## Locating a target lattice parameter c for MgZn2O3 (P-3m1) by scanning the pressure

This work finds, by PET-MAD-S 1.6 calculations with UPET 0.3.1, the pressure for which the lattice parameter c of MgZn2O3 (P-3m1) equals 7.225 Å to within 0.007 Å. We considered exclusively the values 0, 3, 6, 9 and 12 GPa.

We start at 0 GPa and obtain 7.342 Å. The value so far is too high. Since pressure usually shortens the lattice parameters, the next run uses 6 GPa and gives 7.263 Å. Following a straight line through the latest pair of runs points to roughly 8.9 GPa. The calculation at 9 GPa returns 7.227 Å. Since this matches the target of 7.225 Å within the tolerance, no further runs are needed.

Below, the runs appear in the order in which they were made.

```
pressure (GPa)	c (Å)
0	7.342
6	7.263
9	7.227
```